**Which of the crystals of space group P3m1 that contain nitrogen has the required minimum direct gap**

Which of 10 crystals of space group P3m1 that contain nitrogen has a minimum direct gap of 3.6 eV, within 0.1 eV? We calculated the minimum direct gap for one candidate at a time with HSE06@PBE in GPAW. Relaxation of the structures had been done with r2SCAN ahead of these runs.

Each candidate's mean atomic mass, already known, is given below.

```
candidate   mean atomic mass (u)
AlGa3In2N6                 45.82
AlGaIn6N8                  56.11
Ga3InN4                    47.50
GaIn4B3N8                  42.09
AlIn4BN6                   48.43
AlGa2N3                    34.74
Al3In5N8                   47.94
Al2In3BN6                  41.11
Al5InN6                    27.81
Ga3AlN4                    36.52
```

Going by earlier results for crystals of space group P3m1 that contain nitrogen, candidates with a higher mean atomic mass should mostly have a smaller minimum direct gap, so the choice is made on that basis.

The first candidate is AlGaIn6N8, with a minimum direct gap of 1.3 eV. That is too low, so next is a crystal with a lower mean atomic mass: AlGa2N3, at 34.74 u. It gives 3.6 eV. This meets the target of 3.6 eV, so it is the crystal in question.